Using PET-OMat-S in UPET, I calculate the mean nearest-neighbour distance of 9 crystals of space group Cmcm one at a time until one reaches 2.2594 Å within 0.0300 Å. Below, each candidate is listed with its mean atomic mass, which I already have.

| candidate | mean atomic mass (u) |
|---|---|
| BiPO4 | 50.7 |
| LaGa2Co | 84.3 |
| NiB | 34.8 |
| MnGa6 | 67.6 |
| Zr2NbN3 | 52.9 |
| MgMn2Se3 | 61.8 |
| NiAgAu2Sn2 | 133.0 |
| Na2PdAs2 | 60.4 |
| TaFeO4 | 50.1 |

In earlier results for crystals of space group Cmcm, the mean nearest-neighbour distance was mostly larger when the mean atomic mass was higher. This guides the search.

My first run is for Na2PdAs2, and the result is 2.7312 Å. Above the target. A crystal with a lower mean atomic mass comes next, NiB with 34.8 u, giving 1.9514 Å. A straight line through the last two results puts the target at a mean atomic mass of about 44.9 u. Of the candidates left, TaFeO4 comes nearest, with 50.1 u, and it gives 1.8801 Å. The rule of thumb fails for TaFeO4: its result is further from the target. So the mean atomic mass does not settle it, and I keep searching. The next candidate, Zr2NbN3, has a higher mean atomic mass, namely 52.9 u, since the last result was too low. Its value is 2.2425 Å. This is the crystal I was looking for, so the search ends here.